# Screening films that contain titanium for a chosen surface energy

This part of the report searches 9 films that contain titanium for one with a surface energy of 1.76 J/m², within 0.03 J/m², and the surface energy of each candidate is calculated in turn with rigid-ion Morse in LAMMPS. Earlier calculations provide the mean nearest-neighbour distance of all the candidates, and these values are collected in the following table.

```
candidate       crystal structure    film  mean nearest-neighbour distance (Å)
MgTiO3(11-20)                 R-3  10.1 Å                                 1.89
TiGeO4(001)               P-42_1m  17.6 Å                                 1.87
Sr2ZrTiO6(100)               I4/m  11.4 Å                                 2.07
BaSrTiO4(100)                I4mm   3.9 Å                                 2.12
MgTi2O5(001)                 Cmcm  15.2 Å                                 1.86
Sr2TiO4(100)               I4/mmm   3.9 Å                                 2.09
Li2TiO3(010)                 Immm   5.9 Å                                 1.94
Li2TiCoO4(010)               C2/m   7.4 Å                                 1.93
SrCaTi2O6(100)              I-42m   5.5 Å                                 1.97
```

The choice of candidates was guided by earlier results for films that contain titanium, which show that those with a larger mean nearest-neighbour distance mostly have a lower surface energy. The first calculation was done for SrCaTi2O6(100), and the result is 1.34 J/m². This is too low, so the next candidate should have a smaller mean nearest-neighbour distance: TiGeO4(001), with a mean nearest-neighbour distance of 1.87 Å, which gives 2.39 J/m². The last two results give a straight line that reaches the target at a mean nearest-neighbour distance of roughly 1.93 Å, and Li2TiCoO4(010), whose mean nearest-neighbour distance of 1.93 Å is nearest among those left, gives 1.69 J/m². Because the last result is too low, MgTiO3(11-20) was taken next, as its mean nearest-neighbour distance of 1.89 Å is smaller, and the calculation gives 1.77 J/m². Since this result lies within the tolerance, this crystal is the one being looked for, and the search was complete after four runs.